We want the biaxial strain in the (001) plane at which TiVO4 (I-4m2) has a strain normal to the plane of 1.127 %, within 0.200 %. To find it, runs are made with r2SCAN in VASP. A run may be requested at -1.5, -0.75, +0.75 and +1.5 %, but not at any other setting.

A first calculation at +0.75 % yields -1.125 %.
The current value is too low. It is known that a crystal that is stretched in a plane usually gets thinner across it, so the appropriate next step is -1.5 %, for which the value is 2.659 %.
Drawing a straight line through the last two results, we expect the target at about -0.59 %. The nearest setting we can use is -0.75 %. It gives 1.265 %.
The value lies inside the tolerance, so the search finishes with three runs.